Question: at which biaxial strain in the (100) plane does the mean nearest-neighbour distance of YB3O6 (Ibam) reach 1.479 Å, within 0.001 Å? We answer this with r2SCAN+SOC calculations in the unnamed code. Only the settings -2.4, -1.2, 0, +1.2 and +2.4 % are available for runs.

At 0 %, the first calculation gives 1.475 Å. The search stands at a value that is too low. It is known that stretching a crystal usually moves its atoms apart. Following that, the next setting is +2.4 %. It gives 1.483 Å. From a linear estimate, the target lies at about +1.2 %. We pick +1.2 %, the nearest available setting, and get 1.479 Å. This value is close enough to the target of 1.479 Å. The search took three runs.